The task is to find, among 11 crystals of space group R3, a crystal whose effective hole mass is 1.538 mₑ within 0.080 mₑ. Calculations with PBEsol in VASP 6.6.1 treat one candidate after another. Earlier calculations give the minimum direct gap of each candidate:

```
candidate   minimum direct gap (eV)
Cd3SeS2                       0.828
YGa2InO6                      2.640
La2ScAlO6                     4.157
KLiTaNbS6                     0.690
WSn3Pb3O12                    2.271
YGaIn2O6                      2.340
Al2S3                         2.012
Sc2SnPbO6                     2.284
V2CuHO6                       0.469
AlGa5N6                       2.258
MgCdWGeO6                     1.724
```

For crystals of space group R3, previous calculations show a trend: the minimum direct gap and the effective hole mass mostly rise together. A larger minimum direct gap therefore suggests a larger effective hole mass.

The calculation for WSn3Pb3O12, the first candidate, gives 2.944 mₑ.

The result is above the target. We turn to V2CuHO6, whose minimum direct gap is smaller at 0.469 eV, and obtain 1.398 mₑ.

A straight line through the last two results puts the target at a minimum direct gap of about 0.632 eV. Of the remaining candidates, KLiTaNbS6 comes nearest, with 0.690 eV, and it gives 1.020 mₑ.

Against the rule of thumb, KLiTaNbS6 lies further from the target. Other factors than the minimum direct gap play a part, and we go on. To raise the result, we choose MgCdWGeO6, whose minimum direct gap of 1.724 eV is larger. The calculation gives 1.587 mₑ.

Its value matches the target of 1.538 mₑ within the tolerance, so this is the crystal the search looked for.